The aim here is a minimum direct gap of 4.91 eV for RbCl (rock salt), to within 0.02 eV, by adjusting the pressure. Each trial is a calculation with PBE in Quantum ESPRESSO. It helps to keep in mind that the calculations cover just 0, 0.5, 1 and 1.5 GPa, and nothing beyond these settings.

We begin at 0 GPa, which gives 4.85 eV. The first run already used a setting at one end of the available range, and its result came out too low. That leaves only settings on one side to try, so the next run uses 0.5 GPa. It gives 4.95 eV. Two adjacent settings, 0 GPa and 0.5 GPa, produce results on opposite sides of 4.91 eV, but both are too far from it to count. The search therefore finds no suitable setting. The closest result belongs to 0.5 GPa, at 4.95 eV, and linear interpolation between the two puts the target near 0.30 GPa.